We used VASP with PBEsol to work out which biaxial strain in the (001) plane gave TiSi2 (Fddd) a volume per atom of 13.79 Å³, allowing 0.04 Å³ either way. Only the settings 0, +1, +2 and +3 % are admissible for the calculations.

We started at +2 % and got 14.26 Å³.

Since stretching a crystal usually gives it more volume, and our value was too high, we went to 0 % next. It came out at 13.79 Å³. This was close enough to 13.79 Å³, so no further runs were needed.